**How the pressure was adjusted to set the lattice parameter a of Hf2Pb2N3F3 (Pmmm)**

Our goal was a lattice parameter a of 4.06 Å, within 0.01 Å, for Hf2Pb2N3F3 (Pmmm). The question was which pressure gave this, and we found out by calculation with PET-OMat-S in UPET 0.3.1. We restricted ourselves to 0, 4, 8, 12 and 16 GPa, because no calculations could be carried out at any other setting.

As a starting point we chose 0 GPa. The result was 4.11 Å. We were too high at this stage. Since pressure usually shortens the lattice parameters, we moved to 8 GPa, on the side that should correct this. That run gave 4.02 Å.

From the last two points, a straight line gave about 4.4 GPa for the target. The nearest available setting was 4 GPa. It gave 4.06 Å. This met the target of 4.06 Å within the tolerance, so we stopped.